Matching a wanted Fermi velocity across crystals of space group P-3m1

This workflow searches 12 crystals of space group P-3m1 for one whose Fermi velocity equals 3.334 ×10⁵ m/s to within 0.200 ×10⁵ m/s, calculating candidates one after another with WC in SIESTA 5.4.2. The table below gives the mean atomic mass of each candidate, which is available before the search begins.

| candidate | mean atomic mass (u) |
|---|---|
| CuAuSn2 | 124 |
| InCu3 | 76 |
| AlAuSn2 | 115 |
| ZrMoN2 | 54 |
| AuPdSn2 | 135 |
| InAuSn2 | 137 |
| CuPdSb2 | 103 |
| InAgSn2 | 115 |
| CuPtSb2 | 126 |
| GeSn | 96 |
| NiCuSb2 | 91 |
| ZrCrN2 | 43 |

Since, among crystals of space group P-3m1, the Fermi velocity has mostly been higher where the mean atomic mass is higher, the workflow takes this into account when choosing the next candidate.

For InCu3, the first crystal calculated, the Fermi velocity is 8.905 ×10⁵ m/s. Since the result lies above the target, a crystal with a lower mean atomic mass is taken next: ZrCrN2, at 43 u, which gives 3.408 ×10⁵ m/s. This crystal satisfies the target within the tolerance, which ends the search after two runs.